The task is to find a crystal with an effective hole mass of 0.143 mₑ, within 0.009 mₑ, among 11 crystals that contain cadmium. Calculations run one by one with PBEsol in Quantum ESPRESSO 7.5. Table of band gaps, one per candidate, from earlier calculations:

```
candidate     structure  band gap (eV)
MgCd3HgS5           R3m            0.6
ZnCd3Se2S2           Cm            0.8
Cd6Te5Se           P3m1            0.4
Zn3CdS4           P-43m            1.7
ZnCd3HgTe5           P1            0.4
Be3CdTe4             Cm            1.6
CdZnS2           P6_3mc            1.3
Mg2Cd2Te3Se        Fmm2            1.3
Zn2CdS3           I-4m2            1.5
Zn3CdHgTe5           Cc            0.6
Zn8Cd2TeSeS8         Pm            0.6
```

Earlier results for crystals that contain cadmium show a trend. Those with a larger band gap mostly have a larger effective hole mass. This guides the choice of the next candidate.

1. The first candidate is Mg2Cd2Te3Se. Its effective hole mass comes out as 0.298 mₑ.
2. The value is too high, so the search moves to a smaller band gap. MgCd3HgS5 has 0.6 eV, and its result is 0.264 mₑ.
3. That is too high. Next comes a crystal with a smaller band gap: Cd6Te5Se, at 0.4 eV. It gives 0.137 mₑ.

This crystal fits. The search is complete after three runs.